## Ga5InAs6 (P3m1): strain along [0001] under uniaxial stress required for a given maximum zone-centre phonon frequency without LO shift

This report covers a search for the strain along [0001] under uniaxial stress that gives Ga5InAs6 (P3m1) a maximum zone-centre phonon frequency without LO shift of 262.04 cm⁻¹ within 0.40 cm⁻¹, based on MACE-MPA-0+D3(BJ) calculations in MACE. Calculations are restricted to the settings -3, -2, -1 and 0 %.

The first run, at -3 %, gives 267.84 cm⁻¹. Setting -2 % was chosen next. The first run, at the end of the available range, had given a value above the target, which leaves only settings on one side. The run with -2 % gives 265.10 cm⁻¹. A straight line through the two latest points meets the target near -0.9 %, so -1 % is chosen. Result: 262.18 cm⁻¹. The search ends here, since the result is close enough to the target. Total: three runs.